### Locating a crystal of a given maximum zone-centre phonon frequency without LO shift among crystals that contain aluminium

The study searches 13 crystals that contain aluminium for one with a maximum zone-centre phonon frequency without LO shift of 321.0 cm⁻¹, within 20.0 cm⁻¹. We compute the maximum zone-centre phonon frequency without LO shift for one candidate after another, using PET-OMat-S in UPET 0.3.1. The known mean atomic mass of all candidates appears in the table below.

```
candidate    structure  mean atomic mass (u)
ZnAl2SnN4           Pm                    37
Ti3Cr3Al2C4       P3m1                    33
Al4Ni3Ag          Cmmm                    49
Ti6AlGaC2       P4/mmm                    41
Al2CoCu            R3m                    44
YAlN2         I4_1/amd                    36
AlFe2BiO6           R3                    44
AlInCu2Te4         I-4                    97
Al6Ni3PtRu2     P4/mmm                    61
AlFeNi3Pd3       P-4m2                    72
Al4As3P            R3m                    45
AlSnTe2         P4/mmm                   100
Al4NiPt2Ru        Cmmm                    82
```

Among crystals that contain aluminium, a higher mean atomic mass mostly goes with a lower maximum zone-centre phonon frequency without LO shift, according to earlier results. The search uses this to pick the next candidate.

The search starts with Ti6AlGaC2 and yields 701.5 cm⁻¹. The result exceeds the target. We therefore pick AlInCu2Te4, whose mean atomic mass is higher at 97 u, and obtain 286.0 cm⁻¹. Too low. The next candidate, Al4NiPt2Ru, has a lower mean atomic mass (82 u) and yields 389.9 cm⁻¹. The search rule, applied to the results so far, puts the mean atomic mass of the wanted crystal between 82 u and 97 u. No remaining candidate has a mean atomic mass in that window, so the screening stops here. The nearest value comes from AlInCu2Te4, with 286.0 cm⁻¹.